The question is at which strain along [100] under uniaxial stress the density of MgPbS2 (Pmmn) reaches 5.67 g/cm³, within 0.01 g/cm³. Calculations with PBEsol in VASP 6.6.1 answer it. Calculations are available only at -2, -1, 0, +1 and +2 %, so the answer must be chosen from these settings.

The first run, at 0 %, gives 5.64 g/cm³. Because stretching a crystal usually lowers its density, a value that is too low calls for a move to −2 %. That setting gives 5.70 g/cm³.

A straight line through the two latest results gives about −1.0 % for the target. The nearest available setting, −1 %, yields 5.67 g/cm³. This agrees with the target of 5.67 g/cm³ within the tolerance, so the search ends after three runs.